# Selecting a crystal from crystals of space group Pmm2 by its longitudinal speed of sound

Among 11 crystals of space group Pmm2, I look for one whose longitudinal speed of sound is 8.3 km/s within 0.1 km/s. Each candidate gets its own MACE-MPA-0 calculation in MACE.

The table below lists the mean atomic mass of each candidate, which is already known.

| candidate | mean atomic mass (u) |
|---|---|
| Al3SbAsP | 51.43 |
| ZrHf2TaO8 | 63.10 |
| AgIrW2 | 166.94 |
| NbMoN2 | 54.22 |
| Co3Cu3Sn2 | 75.61 |
| NbCrW2C4 | 70.08 |
| Co6NiRu | 64.17 |
| Ag12Sn3Sb | 110.77 |
| BaZr2SnO6 | 53.45 |
| ZnFeCo2Ni4 | 59.23 |
| NbVCN | 42.47 |

In earlier results for crystals of space group Pmm2, the longitudinal speed of sound mostly went down when the mean atomic mass went up. This guides the search.

First I calculate NbCrW2C4 and get 6.9 km/s. Since this falls short, the next candidate should have a lower mean atomic mass. I choose NbVCN, at 42.47 u, and get 8.4 km/s. With this crystal the search is complete after two runs.